Which of 15 crystals that contain nickel has a Debye temperature of 339 K, within 7 K? We answer this by calculating candidates one by one with EAM in LAMMPS 22 Jul 2025.

We begin from the mean nearest-neighbour distance of each candidate, known from earlier calculations and shown in the table below.

```
candidate    structure  mean nearest-neighbour distance (Å)
Co10NiCu          P3m1                                 2.50
Fe2CoNi2Pd3       Amm2                                 2.60
Ni2PdPt           P4mm                                 2.53
CoNi2Cu           R-3m                                 2.50
Ni2AgAu           C2/m                                 2.68
Fe3CoNiPd         Amm2                                 2.54
FeCoNiPt          Pmmm                                 2.54
Co2Ni9Pt         P-3m1                                 2.48
FeNi2Pd            R3m                                 2.52
CoNi4PdPt2        Pmmm                                 2.53
Ta8Ni3Pt          P422                                 2.57
Fe4NiPd2Pt        C2/m                                 2.60
Co3Ni3Cu2         Pmm2                                 2.49
Fe3NiPdPt         Amm2                                 2.56
Fe3Ni4Pt          Pmmm                                 2.49
```

For crystals that contain nickel, a larger mean nearest-neighbour distance mostly goes with a lower Debye temperature, as earlier results show. We use this to choose among the candidates.

Starting with CoNi4PdPt2, we obtain 303 K. Since the result is too low, we move to Co10NiCu, whose mean nearest-neighbour distance of 2.50 Å is smaller. Its result is 411 K. A linear estimate from the last two results suggests a mean nearest-neighbour distance near 2.52 Å. The closest remaining candidate is FeNi2Pd, at 2.52 Å, which yields 340 K. This is the crystal that was sought, so the search ends here.